## Adjusting pressure to reach a target band gap for RuC3Br2O3 (C2/m)

We sought the pressure at which the band gap of RuC3Br2O3 (C2/m) reaches 2.526 eV, within 0.005 eV, using r2SCAN+D3(BJ)-ATM calculations in the unnamed code. Runs are available at 0, 2, 4 and 8 GPa and at no other settings.

The first run, at 2 GPa, gives 2.545 eV. This is too high, and since a single run does not indicate which direction to take, a second run was performed at 4 GPa. It gives 2.523 eV. This lies within the tolerance, and the search ends here.